Using PET-OMat-S+D3(BJ) in UPET 0.3.1, the mean nearest-neighbour distance of 13 crystals of space group Cm is calculated one candidate at a time until one lies within 0.020 Å of 2.821 Å. For all candidates, the mean atomic mass is known in advance:

```json
[
  {"candidate": "MnHgTe2", "mean atomic mass (u)": 127.7},
  {"candidate": "Ga6Se5S", "mean atomic mass (u)": 70.4},
  {"candidate": "WMo4S10", "mean atomic mass (u)": 59.2},
  {"candidate": "Ga4BiSb3", "mean atomic mass (u)": 106.6},
  {"candidate": "Bi4TeSeS4", "mean atomic mass (u)": 117.1},
  {"candidate": "CsRbK2Se6", "mean atomic mass (u)": 77.0},
  {"candidate": "Mo4TeSe7", "mean atomic mass (u)": 88.7},
  {"candidate": "Zn4TeSe3", "mean atomic mass (u)": 78.3},
  {"candidate": "Ga3Te2Se", "mean atomic mass (u)": 90.6},
  {"candidate": "Bi4AsTeSe3Br", "mean atomic mass (u)": 135.5},
  {"candidate": "GaIn4P5", "mean atomic mass (u)": 68.4},
  {"candidate": "AlGa3Te2Se2", "mean atomic mass (u)": 81.2},
  {"candidate": "W4SeS7", "mean atomic mass (u)": 86.6}
]
```

For crystals of space group Cm, earlier results indicate that the mean nearest-neighbour distance is mostly larger where the mean atomic mass is higher. The choice of candidates follows this.

1. We start with GaIn4P5, which gives 2.474 Å.
2. Below the target, the search moves to a higher mean atomic mass and takes Bi4TeSeS4 (117.1 u). This gives 2.814 Å.

This crystal satisfies the tolerance and is the one looked for, and the search concludes after two runs.